A crystal with a set effective electron mass among crystals of space group Cm

Looking among 12 crystals of space group Cm for an effective electron mass of 0.313 mₑ within 0.060 mₑ. Effective electron mass is calculated for one candidate at a time, with PBEsol in VASP.

The band gap of each candidate is known from earlier calculations.

```json
[
  {"candidate": "Ca5CdO6", "band gap (eV)": 2.3},
  {"candidate": "Cd4HgTe5", "band gap (eV)": 0.3},
  {"candidate": "In2GeSnO7", "band gap (eV)": 1.6},
  {"candidate": "Al3GaGeSb2Te", "band gap (eV)": 0.6},
  {"candidate": "K4AgAuSbP", "band gap (eV)": 1.0},
  {"candidate": "Y2Sc3InN6", "band gap (eV)": 0.6},
  {"candidate": "MgVSbO6", "band gap (eV)": 1.8},
  {"candidate": "ZrTi3SO7", "band gap (eV)": 1.8},
  {"candidate": "Al2Ga2Sb3As", "band gap (eV)": 0.3},
  {"candidate": "MgCd2HgTe4", "band gap (eV)": 0.6},
  {"candidate": "Y2Al3BN6", "band gap (eV)": 2.0},
  {"candidate": "Mg3Hg3Se4S2", "band gap (eV)": 0.4}
]
```

Among crystals of space group Cm, a larger band gap has mostly gone with a larger effective electron mass in earlier results. The choice follows this.

First candidate: MgCd2HgTe4, effective electron mass 0.063 mₑ. The value lies below the target, and a candidate with a larger band gap is taken: K4AgAuSbP (1.0 eV), which gives 0.309 mₑ. This crystal lies within tolerance of the target, and the search is complete.